The target is an ionisation energy of 6.01 eV, within 0.05 eV, among 12 films with (11-20) faces. Calculations with RPBE in SIESTA 5.4.2 were done for one candidate at a time. Before these calculations, the structures were relaxed using a different method, PBE.

The band gap of each candidate is already known from earlier calculations and is listed in the table below.

```json
[
  {"candidate": "GaAlP2(11-20)", "crystal structure": "R3m", "film": "5.8 Å", "band gap (eV)": 0.552},
  {"candidate": "Ga2O3(11-20)", "crystal structure": "R-3", "film": "10.2 Å", "band gap (eV)": 2.085},
  {"candidate": "YAlO3(11-20)", "crystal structure": "R-3c", "film": "5.3 Å", "band gap (eV)": 4.119},
  {"candidate": "AlAs(11-20)", "crystal structure": "wurtzite", "film": "4.0 Å", "band gap (eV)": 2.075},
  {"candidate": "Cd5Se4S(11-20)", "crystal structure": "R3m", "film": "4.3 Å", "band gap (eV)": 2.250},
  {"candidate": "In2SbAs(11-20)", "crystal structure": "R3m", "film": "9.1 Å", "band gap (eV)": 0.827},
  {"candidate": "SiGe(11-20)", "crystal structure": "P3m1", "film": "6.0 Å, H-capped", "band gap (eV)": 1.672},
  {"candidate": "In5As2P2N(11-20)", "crystal structure": "R3m", "film": "4.2 Å", "band gap (eV)": 1.700},
  {"candidate": "Mg2ZnHgTe4(11-20)", "crystal structure": "R3m", "film": "11.4 Å", "band gap (eV)": 1.689},
  {"candidate": "AlGaPN(11-20)", "crystal structure": "P3m1", "film": "7.1 Å", "band gap (eV)": 1.202},
  {"candidate": "Si3Ge2Sn(11-20)", "crystal structure": "P3m1", "film": "4.1 Å, H-capped", "band gap (eV)": 2.190},
  {"candidate": "Zn5Se2S3(11-20)", "crystal structure": "R3m", "film": "5.9 Å", "band gap (eV)": 2.849}
]
```

Previous results indicate that, for films with (11-20) faces, those with a larger band gap tend to have a higher ionisation energy as well. I used this to select the candidates. The search started with Si3Ge2Sn(11-20), giving an ionisation energy of 4.97 eV. The value is below the target, so the next candidate has a larger band gap. This is Zn5Se2S3(11-20) (2.849 eV), which gives 6.01 eV. This lies close enough to the target of 6.01 eV, so the search ended with this crystal after two runs.